**Finding the strain along [001] under uniaxial stress that gives Al3As2PO12 (C2) the wanted transverse strain**

Calculations with the chgnet package at the CHGNet 0.3.0 level are employed to determine the strain along [001] under uniaxial stress at which the transverse strain of Al3As2PO12 (C2) equals -0.25 % within 0.03 %. Calculations are available only at -1.6, -0.8, +0.8 and +1.6 %, so the answer has to be drawn from these settings.

Starting at +1.6 %, one obtains -0.33 %.

The result so far was too low, and since a crystal that is stretched in one direction usually shrinks across it, the next run used +0.8 %, which gave -0.19 %.

The search thus closed without success. Between the adjacent settings +0.8 % and +1.6 % the result passes through the target of -0.25 %, yet neither of them lies within the tolerance. The nearer is +0.8 %, which gives -0.19 %, and linear interpolation between the two results points to a setting of about +1.14 %.